The target is a band gap of 1.569 eV for SnSiO4 (Cmmm), within 0.020 eV, and the setting to be found is the biaxial strain in the (001) plane. All runs use PBEsol+D3(BJ) in SIESTA. The available settings are limited to -0.75, 0, +0.75 and +1.5 %, and no runs are possible between or beyond them.

Starting at 0 %, the calculation gives 1.766 eV. Since the result is too high and the direction is not known from a single run, we try -0.75 %. This gives 1.893 eV. A linear estimate from the last two runs puts the target at about +1.16 %. We run the nearest available setting, +1.5 %, and get 1.524 eV. The target lies between the results at 0 % and +1.5 %, so the next run is at +0.75 %, between them. It gives 1.642 eV. Between +0.75 % and +1.5 %, two adjacent settings, the result passes through 1.569 eV, yet neither setting lands within the tolerance. The closest result is 1.524 eV, from +1.5 %. A linear estimate places 1.569 eV at roughly +1.21 %.

The following table gives each run in turn, in the same order as the calculations were done.

| strain (%) | band gap (eV) |
|---|---|
| 0 | 1.766 |
| -0.75 | 1.893 |
| 1.5 | 1.524 |
| 0.75 | 1.642 |